## Biaxial strain in the (0001) plane and the in-plane stress of Ti3SiC2 (P6_3/mmc)

Calculations with PBE, performed in GPAW, are used to determine the biaxial strain in the (0001) plane at which Ti3SiC2 (P6_3/mmc) attains an in-plane stress of 2.9 GPa, within 0.6 GPa. Results may be obtained at -1.6, -0.8, +0.8 and +1.6 %, but not at intermediate or other settings.

The initial run is made at −1.6 % and gives −6.7 GPa.

At this stage the result was too low. It is known that more stretching needs more tensile stress. Accordingly, the search moved to +0.8 %, where the calculated value was 3.1 GPa. The result 3.1 GPa at +0.8 % meets the target, and the search ends after two runs.